## Search among crystals with the wurtzite structure for a given lattice thermal conductivity at 300 K

The question is which of 10 crystals with the wurtzite structure has a lattice thermal conductivity at 300 K of 8.8 W/(m K), within 0.9 W/(m K). The lattice thermal conductivity at 300 K is calculated with PET-OMat-S in UPET 0.3.1, one candidate after the other. The table lists the transverse speed of sound of each candidate from earlier calculations.

```
candidate,transverse speed of sound (km/s)
ZnS,3.0
InSb,1.9
MgTe,1.8
MgS,3.0
InAs,2.2
ZnTe,2.0
ZnO,2.8
ZnSe,2.3
GaSb,2.3
CdSe,1.7
```

For crystals with the wurtzite structure, earlier results link the two properties. Those with a higher transverse speed of sound mostly have a higher lattice thermal conductivity at 300 K. The next candidate is chosen on this basis. The first candidate is InSb. Its lattice thermal conductivity at 300 K comes out as 9.9 W/(m K). Too high. We pick a candidate with a lower transverse speed of sound, MgTe (1.8 km/s). The result is 11.8 W/(m K). The result for MgTe does not follow the rule of thumb. So transverse speed of sound does not explain everything. The search continues. Since the value exceeds the target, the search moves to a lower transverse speed of sound. CdSe, at 1.7 km/s, gives 8.5 W/(m K). This crystal meets the target of 8.8 W/(m K). The search ends here.